Finding the pressure that gives LaCu4Pd (R3m) the mean nearest-neighbour distance we want

At which pressure does LaCu4Pd (R3m) reach a mean nearest-neighbour distance of 2.584 Å, within 0.003 Å? We answer that by running PBEsol calculations in VASP. Keep in mind that the choices are 0, 3, 6, 9 and 12 GPa. We can't do a run at any other setting.

The first run, at 0 GPa, gives 2.612 Å. So far the result is too high. The physics helps here: pressure usually brings the atoms closer together. Following that, we pick 3 GPa, which comes out at 2.597 Å. A linear estimate based on the last two runs says about 5.6 GPa. The nearest setting we have is 6 GPa, giving 2.583 Å. That's on target: 6 GPa gives 2.583 Å, and it took three runs in total.